At which biaxial strain in the (0001) plane does the mean nearest-neighbour distance of Si9Sn7 (R3m) reach 2.485 Å, within 0.001 Å? This is answered by calculations with GFN1-xTB in tblite. Runs can be carried out at -4.5, -3, -1.5 and 0 %, and at no other setting.

Starting at 0 %, the calculation gives 2.504 Å.

The value so far is too high. Since stretching a crystal usually moves its atoms apart, the next setting is -3 %, which gives 2.485 Å.

The result lies within the tolerance of the target value, and the search stops after two runs.